## Finding the right share of Nb replaced by V for the entropy at 298 K of NbB2 (P6/mmm)

At what share of Nb replaced by V does the entropy at 298 K of NbB2 (P6/mmm) reach 12.5 J/(K·mol of atoms), within 0.1 J/(K·mol of atoms)? Calculations with PBEsol in VASP 6.6.1 answer the question. The calculations could be run only at 0, 33.3, 66.7 and 100 %.

The first run, at 66.7 %, gives 11.6 J/(K·mol of atoms). So far the value is too low. To learn which way to move, we also run at 33.3 %. That gives 12.5 J/(K·mol of atoms). That is within the tolerance, so the search ends here.